The workflow varies the share of P replaced by As for Al2Ga3P5 (Cm). It stops when the calculated lattice parameter b is within 0.01 Å of 4.00 Å. All runs use PBE+D3(BJ) in GPAW. Runs are possible only at the following settings: 0, 40, 60, 80 and 100 %.

At 60 %, the first run gives 3.96 Å.

The value is too low. One run is not enough to know which way to go. A second run at 100 % provides this. It gives 4.03 Å.

The last two results define a straight line. This line meets the target at about 83 %. The next run uses the nearest setting, 80 %, and gives 4.00 Å.

The result is close enough to the target. The search finishes after three runs.